Goal for SrFe2PbO6 (P4/mmm): find the pressure that gives a lattice parameter c of 7.4487 Å, to within 0.0090 Å. Runs are done in VASP 6.6.1 at the LDA level. We can set up runs at 0, 2, 4 and 8 GPa and at no other setting.

Run 1, at 4 GPa, yields 7.4725 Å.

So far the value is too high. Known from physics: pressure usually shortens the lattice parameters. Next run uses 8 GPa and gives 7.4257 Å.

Neither 4 GPa nor 8 GPa comes within the tolerance, though 7.4487 Å lies between their results and no setting lies between them. Nearest: 8 GPa, with 7.4257 Å. Drawing a straight line between the results gives about 6.0 GPa.